The search covers 8 crystals of space group R3 and looks for a Debye temperature of 430 K ± 10 K. Each candidate gets its own PBEsol calculation in CP2K.

The mean nearest-neighbour distance of each candidate is known from earlier calculations and appears below.

```
candidate	mean nearest-neighbour distance (Å)
Zn2GeSnO6	1.971
Sc3AlO6	1.978
CaCdSn2O6	2.122
LuTaPb2O6	2.095
AlGaIn2O6	1.987
AlIn3O6	2.007
Ge7Te6Se	2.791
LiTa2AgO6	1.995
```

In crystals of space group R3, a larger mean nearest-neighbour distance usually comes with a lower Debye temperature, according to earlier results. The search relies on this.

The first candidate is AlGaIn2O6, with a Debye temperature of 535 K.

Since the value is too high, we choose CaCdSn2O6, whose mean nearest-neighbour distance is larger at 2.122 Å. Its result is 409 K.

A straight line through the last two results puts the target at a mean nearest-neighbour distance of about 2.099 Å. Of the remaining candidates, LuTaPb2O6 comes closest (2.095 Å) and gives 275 K.

For LuTaPb2O6, the value moves the wrong way. The mean nearest-neighbour distance alone does not settle the outcome. Since the value is too low, we choose LiTa2AgO6, whose mean nearest-neighbour distance is smaller at 1.995 Å. Its result is 431 K.

This crystal meets the target of 430 K. The search ends after four runs.